Dependence of the mean nearest-neighbour distance of LuNi2B2C (I4/mmm) on biaxial strain in the (001) plane

At which biaxial strain in the (001) plane does the mean nearest-neighbour distance of LuNi2B2C (I4/mmm) come to 1.827 Å, within 0.001 Å? The question is addressed by calculations with PBEsol, carried out in VASP. Calculations are available only at -1.5, 0, +1.5 and +3 %, so the question can be answered only for these settings.

For the first run, at 0 %, the value obtained is 1.834 Å. Given that stretching a crystal usually moves its atoms apart, and that the present value is too high, the setting -1.5 % follows. Its result is 1.827 Å. The result is close enough to the target value of 1.827 Å, so the search ends after two runs.